For HfSe2 (CdI2 type), the question is which number of layers gives an electron affinity of 5.305 eV, within 0.006 eV. Calculations with LDA, run in SIESTA, are used to answer it. The data set covers the settings 1, 2, 3 and 4 layers and no others.

We begin at 3 layers, where the calculation gives 5.284 eV.

That lies too low. To learn which way the value moves, a second run is made at 2 layers. It gives 5.248 eV.

The value moved away from the target, so the next calculation goes the other way, to 4 layers. The result is 5.306 eV.

This meets the target within the tolerance, and the search stops after three runs.